Goal: pick, from 11 films that contain europium, a crystal with a net spin moment per atom of 0.907 μB within 0.100 μB. The net spin moment per atom comes from PBEsol runs in the unnamed plane-wave code, one candidate at a time.

The following table gives the mean nearest-neighbour distance of the candidates, taken from earlier calculations.

```
candidate         crystal structure                     film  mean nearest-neighbour distance (Å)
EuFe2As2(101)                I4/mmm                    3.7 Å                               2.4178
EuMnCoAs2(100)                I-4m2                    5.9 Å                               2.4361
Eu3Y2O5(110)                      –    9 Å, Y at the surface                               2.3470
Ba2Sr6Eu(10-11)                   –  10 Å, Eu at the surface                               3.9742
EuB6(110)                     Pm-3m                   14.6 Å                               1.8478
EuZn2P2(11-20)                P-3m1                    6.0 Å                               2.4741
EuO(110)                          –   9 Å, Eu at the surface                               2.3793
Ce2Eu3O5(110)                     –   9 Å, Ce at the surface                               2.3958
EuCd2As2(0001)                P-3m1                    7.1 Å                               2.7113
Eu3Gd2O5(110)                     –   9 Å, Gd at the surface                               2.3679
EuAl2GaAs(11-20)               P3m1                    4.2 Å                               2.6162
```

Earlier results show a trend within films that contain europium. A larger mean nearest-neighbour distance mostly comes with a smaller net spin moment per atom, which points to the next candidate.

The first calculation, for EuAl2GaAs(11-20), returns a net spin moment per atom of 1.400 μB. That is too high, so the next candidate has a larger mean nearest-neighbour distance: EuCd2As2(0001), at 2.7113 Å. It gives 1.395 μB. The result exceeds the target. We move to a larger mean nearest-neighbour distance and take Ba2Sr6Eu(10-11) (3.9742 Å), which yields 0.830 μB. That value meets the target, which identifies this crystal and ends the search.